# Screening crystals that contain fluorine for a target band gap

Here the question is which crystal among 17 crystals that contain fluorine reaches a band gap of 7.093 eV, within 0.300 eV. We calculate the band gap candidate by candidate with LDA in GPAW 26.7.0. Before these calculations, all structures were relaxed with a different method, PBE. Below you find the mean atomic mass of each candidate, taken as known before the search starts.

```
candidate	structure	mean atomic mass (u)
MgPt3N3F3	Pm	71
Ta3O7F	Cmmm	61
Cs2InTlF6	Fm-3m	70
Ba2Ti2N3F3	Cm	47
AlF3	ReO3 type	21
MgPdPt2N3F3	Pm	62
CsBe2BO3F2	R32	28
InTlBi2F8	Cm	74
NaScF4	R-3m	24
RbAlF4	P4/mbm	31
Ba2MgF6	P-3m1	46
Cs2CdF4	I4/mmm	65
NaF	rock salt	21
YTeF	P4/nmm	79
HfGe3F10	Pmmm	42
Cs2TlBiF6	Fm-3m	79
MgPd3N3F3	Pm	44
```

We can guide the search with a trend seen in earlier results for crystals that contain fluorine: where the mean atomic mass is higher, the band gap is mostly smaller. The first candidate is Cs2CdF4, and the calculation gives 3.728 eV. Since we are below the target, the next candidate should have a lower mean atomic mass. We choose HfGe3F10, whose mean atomic mass is 42 u, and get 2.606 eV. The rule of thumb fails for HfGe3F10, whose result lies further from the target than before. The mean atomic mass alone does not settle the matter, and we carry on. Since we are below the target, the next candidate should have a lower mean atomic mass. We choose AlF3, whose mean atomic mass is 21 u, and get 7.086 eV. With this result the search is over, because this crystal is the one being sought.